Which of these 9 films that contain potassium reaches an ionisation energy of 5.120 eV, to within 0.100 eV? To find out, we run r2SCAN calculations in the unnamed code, one crystal after another. The structures used here were relaxed beforehand with PBE. For reference, the candidates and their band gaps from earlier calculations are:

```
candidate            crystal structure                     film  band gap (eV)
K2Au2GeSe4(001)                   Fddd                   11.8 Å            1.9
KSbO3(11-20)                       R-3                   11.0 Å            2.8
KBrO3(11-20)                       R3m                   15.1 Å            4.6
K2NaAlAs2(010)                    Ibam                   15.1 Å            1.1
K6Au6Ge3Se8S4(010)                   –   10 Å, S at the surface            1.8
KLaHf2O6(100)                     Imm2                    5.9 Å            3.9
K2MgMnF6(110)                     C2/m                   12.4 Å            3.1
KSbSe2(001)                       P2/c                    6.3 Å            1.3
K6Au6Ge3Te4Se8(010)                  –  10 Å, Te at the surface            1.6
```

The search draws on a trend seen in earlier results for films that contain potassium: a larger band gap mostly comes with a higher ionisation energy.

We start with KBrO3(11-20), which gives 6.692 eV. That is too high, so we move to a crystal with a smaller band gap: KSbO3(11-20), at 2.8 eV. It gives 6.617 eV. Too high, so we pick a candidate with a smaller band gap. K6Au6Ge3Te4Se8(010) has 1.6 eV and gives 5.254 eV. From the last two results, a linear estimate gives a band gap of about 1.5 eV. KSbSe2(001), at 1.3 eV, is the closest remaining candidate, and the calculation gives 5.061 eV. This is the crystal we were looking for, and the search ends here.